Which of the crystals of space group P4/mmm has the wanted density

This search covers 14 crystals of space group P4/mmm. The target density is 6.6 g/cm³, with a tolerance of 0.5 g/cm³. One candidate at a time is calculated with PBE, using VASP 6.6.1. The table below lists the mean atomic mass of each candidate. These values are already known.

```
candidate,mean atomic mass (u)
SnPbB12,32.5
Ba3Ti2TaO9,55.5
GePb3Se4,126.3
SrHf2PbO6,74.8
Ru2SiGe,75.7
Ca2TiSnO6,34.3
InPt5Pb,185.3
Cr6IrRuN2,63.3
Pt5PbSb,186.3
Sr2NbBiSe6,95.1
MgAl,25.6
TiAlCo6,53.6
HfNiSi2,73.3
BaCaZr2O6,45.6
```

Earlier results for crystals of space group P4/mmm help here. In them, mean atomic mass and density mostly increase together. The choice of candidate follows from this.

Cr6IrRuN2 is the first candidate. It gives a density of 9.5 g/cm³. Since the result is too high, the next candidate has a lower mean atomic mass. It is MgAl, whose mean atomic mass is 25.6 u. The calculation gives 2.2 g/cm³. By a straight line through the last two results, the target lies near a mean atomic mass of 48.3 u. We take BaCaZr2O6, whose mean atomic mass of 45.6 u is closest among those left. It gives 5.2 g/cm³. A linear estimate from the last two results points to a mean atomic mass of about 54.9 u. The closest remaining candidate is Ba3Ti2TaO9, with 55.5 u. Its result is 6.8 g/cm³. This crystal meets the target within the tolerance. No further candidates are needed.